This section searches 12 crystals of space group P4/nmm for one with a density of 2.71 g/cm³ within 0.20 g/cm³. Each candidate's density is calculated in turn with MACE-MPA-0+D3(BJ), using MACE. The table below lists the known mean atomic mass of each candidate.

```
candidate,mean atomic mass (u)
Na2GaH4ClO4,18.27
Na2ScH4ClO4,16.20
ZrSiTe,82.30
LiSbSe2,71.66
Na2BH4ClO4,13.36
LaBiSe2O,104.37
NaLiO,15.31
ScBiS2O,66.81
Na2InH4ClO4,22.02
LaCuTeO,86.51
CuBiSeO,91.87
Na2AlH4ClO4,14.70
```

Previous results show a tendency, within crystals of space group P4/nmm, for a higher mean atomic mass to go with a higher density. This informs the order in which candidates are examined.

The search starts with LaBiSe2O, which gives 7.21 g/cm³. With the value above the target, a candidate with a lower mean atomic mass is needed, and Na2InH4ClO4 (22.02 u) gives 2.71 g/cm³. This meets the target of 2.71 g/cm³ to within tolerance, and the search among the crystals ends.